Using LAMMPS 22 Jul 2025 and Tersoff, we sought the strain along [100] under uniaxial stress at which the mean nearest-neighbour distance of SiGe7 (Cm) comes to 2.432 Å, with a tolerance of 0.001 Å. We can run at 0, +0.75, +1.5 and +2.25 % and at no other setting.

First result: 2.425 Å, at 0 %. With the value too low and given that stretching a crystal usually moves its atoms apart, the search continues at +0.75 %: 2.429 Å.

A straight line through the last two runs reaches the target near +1.31 %. The nearest available setting, +1.5 %, gives 2.432 Å. That matches 2.432 Å within tolerance, so the search stops here, after three runs.